# Finding the share of N replaced by As that gives AlGaIn2N4 (Pm) the wanted lattice parameter a

The question addressed here is at which share of N replaced by As the lattice parameter a of AlGaIn2N4 (Pm) reaches 5.566 Å, within 0.070 Å, and calculations with MACE 0.3.16 at the MACE-MPA-0 level are used to answer it. In practice this question can only be addressed at 0, 25, 50, 75 and 100 %, since these are the only settings at which runs are possible.

Starting at 25 %, one obtains 5.745 Å. Being too high, the value calls for a second run to find the direction, and at 75 % this yields 6.471 Å. The last step went the wrong way, so the next run is made on the other side, at 0 %, giving 5.535 Å. This value is within the tolerance of the target, so no further runs were needed, and the search was complete after three runs.